# Selecting a crystal by band gap from a set of crystals that contain indium

Consider 13 crystals that contain indium. Using revPBE in SIESTA, we calculate the band gap candidate by candidate until one reaches 1.2 eV within 0.1 eV. We start from structures that had already been relaxed with PBE.

Before any calculation, the mean atomic mass of all candidates is known. It is listed below.

```
candidate   structure  mean atomic mass (u)
Zn2Al3InO8         Cm                  32.5
In2Cu3Rh3        R-3m                  91.1
Sc2GaIn2N5        R3m                  45.9
Sc2AlIn2N5        R3m                  41.7
InB3Sb4            Pm                  79.3
YSc2In2N5         R3m                  47.8
YSc4InN6           C2                  39.0
TiIn2MoO6      P4/mmm                  46.9
InAlSb2           R3m                  96.3
Al3InSb4           Pm                  85.4
GaIn2BBi4        P3m1                 143.3
In3Pt2          P-3m1                 146.9
YScInN3          P3m1                  48.5
```

Earlier results for crystals that contain indium show that mean atomic mass and band gap mostly move in opposite directions, so that a higher mean atomic mass tends to go with a smaller value of band gap. We use this to guide the choice among the candidates.

The first candidate is GaIn2BBi4, and its band gap comes out as 0.0 eV. The value lies below the target, so the next candidate should have a lower mean atomic mass. We take In2Cu3Rh3, with 91.1 u, and obtain 0.0 eV. We are below the target and therefore move to a lower mean atomic mass. For Zn2Al3InO8, at 32.5 u, we find 2.3 eV. A straight line through the last two results puts the target at a mean atomic mass of about 60.5 u. Of the candidates left, YScInN3 comes nearest with 48.5 u, and it gives 1.2 eV. We have therefore found the crystal we were looking for, after four runs in total.